Volume per atom of BiSbS2I2 (Pmn2_1) as a function of strain along [100] under uniaxial stress

For BiSbS2I2 (Pmn2_1), the strain along [100] under uniaxial stress is sought that gives a volume per atom of 29.41 Å³, with a tolerance of 0.01 Å³. All runs use PBE+D3(BJ) in VASP. The protocol allows calculations at 0, +0.5, +1 and +1.5 % and at no intermediate or further settings.

At 0 % the first result is 29.34 Å³. The current result is too low. It is known that stretching a crystal usually gives it more volume, so the search moves to +1 %, where the value is 29.41 Å³. This is within the tolerance, and the search ends.